The task was to identify, among 12 crystals of space group P31m, a crystal with a band gap of 2.25 eV ± 0.05 eV. I calculated candidates one by one using HSE06@PBE in GPAW 26.7.0. Before these calculations, I relaxed all structures with r2SCAN.

Below, each candidate is shown with its mean atomic mass, known in advance.

| candidate | mean atomic mass (u) |
|---|---|
| MgCd5SeS5 | 68.80 |
| ZnBe5Cd3Hg3S12 | 59.76 |
| Zn2CdHg3Se3S3 | 98.17 |
| Zn6Cd6TeSe2S9 | 68.37 |
| Al3Ga2InAs6 | 65.40 |
| Al3Ga2InN6 | 34.94 |
| Mg3Zn5CdSe9 | 67.94 |
| Al3Ga2InP6 | 43.42 |
| Si6SnC5 | 28.94 |
| Cd3Te2S | 104.08 |
| AlGa3In2N6 | 45.82 |
| Zn2CdSn3Se3S3 | 77.70 |

Earlier results for crystals of space group P31m show that those with a higher mean atomic mass mostly have a smaller band gap. I use this to guide the choice.

1. My first calculation was for Zn6Cd6TeSe2S9. It gave 1.90 eV.
2. Since the value falls short of the target, I took ZnBe5Cd3Hg3S12, whose mean atomic mass is lower at 59.76 u. The result was 1.78 eV.
3. Against the rule of thumb, ZnBe5Cd3Hg3S12 moved away from the target. Since the mean atomic mass does not decide everything, I carried on. To bring the value up, I picked Al3Ga2InP6, with a lower mean atomic mass (43.42 u), and got 2.27 eV.

That matches the target of 2.25 eV within the tolerance, so this is the crystal I was after.